Finding the share of Bi replaced by Sb at which LaBi (rock salt) reaches a target lattice parameter a

We look for the share of Bi replaced by Sb that brings the lattice parameter a of LaBi (rock salt) to 6.463 Å (tolerance 0.005 Å), using PBEsol in VASP 6.6.1. Runs are possible only at 0, 25, 50, 75 and 100 %.

The first try uses 0 % and yields 6.556 Å. The opening run takes an extreme setting. Its value comes out too high, so only the settings on one side stay in play. Next is 25 %, which gives 6.529 Å. A straight line through the last two runs reaches the target near 86 %. The nearest available setting is 75 %, which gives 6.476 Å. The step moves toward the target but stops short, so we go further, to 100 %, and obtain 6.449 Å. The target, 6.463 Å, falls between two neighbouring settings, 75 % and 100 %. Neither result lies within the tolerance, so no setting fits. 75 % comes nearest with 6.476 Å. By linear interpolation, the target corresponds to about 87 %.

The table below lists all runs in the order in which they were made.

```
share replaced (%)	a (Å)
0	6.556
25	6.529
75	6.476
100	6.449
```